Finding the thickness of a film with (010) faces at which GaAlSb2 (Cm) has the wanted ionisation energy

Using LDA in SIESTA 5.4.2, we search for the thickness of a film with (010) faces that brings the ionisation energy of GaAlSb2 (Cm) to 4.75 eV, accepting any result within 0.02 eV. We did not relax the structures with the same method. They had been relaxed with PBE before these calculations. Only the settings 4.4, 6.6, 8.8 and 11 Å are available for runs.

The first run, at 6.6 Å, gives 4.85 eV. This is too high. A single run says nothing about which way the value moves, so we tried 11 Å as well and got 4.75 eV. This result is inside the tolerance, so the search is complete.